**Which strain along [010] under uniaxial stress gives RbAgAu6S4 (Cm) the uniaxial stress we want**

Here's the question. At what strain along [010] under uniaxial stress does the uniaxial stress of RbAgAu6S4 (Cm) reach 2.180 GPa, within 0.300 GPa? We answer it with PBE calculations in VASP. Runs are possible at -2, -1, +1 and +2 %. That's the full list.

Let's begin at +1 %. We get 1.466 GPa. Our value is too low. Because more stretching needs more tensile stress, the next step is +2 %. It gives 2.826 GPa. No setting hits the target. 2.180 GPa falls between the results of +1 % and +2 %, which are neighbours. Both miss the tolerance. +2 % comes closest, at 2.826 GPa. Drawing a line between them, we would hit the target near +1.5 %.